The question was which of 10 crystals of three elements had a maximum zone-centre phonon frequency without LO shift of 393.15 cm⁻¹, within 20.00 cm⁻¹. The maximum zone-centre phonon frequency without LO shift was calculated with PBEsol in the unnamed code, one candidate at a time. The table below lists the mean atomic mass of the candidates, which was known before the search began.

```
candidate,mean atomic mass (u)
TiTaCu2 (P-6m2),89
NbMo3N4 (Cmmm),55
InNiSb (half-Heusler),98
AlInSe2 (C2/c),75
NbWC (P3m1),96
CdAgN (P-6m2),78
CdSnSe2 (P4/mmm),97
LaTaO4 (Cmc2_1),64
ScGaN2 (R-3m),36
LiIn2Ge (Heusler),77
```

Earlier results for crystals of three elements had shown that those with a higher mean atomic mass mostly had a lower maximum zone-centre phonon frequency without LO shift, and this guided the choice. Starting with TiTaCu2, the calculation gave 245.03 cm⁻¹. As the value was below the target, LiIn2Ge was calculated next, having a lower mean atomic mass, 77 u. It gave 215.16 cm⁻¹. The calculation for LiIn2Ge went against the rule of thumb and led away from the target. Evidently more than the mean atomic mass mattered. The search went on. As the value was below the target, LaTaO4 was calculated next, having a lower mean atomic mass, 64 u. It gave 816.74 cm⁻¹. A straight line through the last two results put the target at a mean atomic mass of about 73 u. Of the candidates left, AlInSe2 came nearest, at 75 u, and it gave 405.55 cm⁻¹. It was thus the crystal that had been looked for, with a result matching the target of 393.15 cm⁻¹.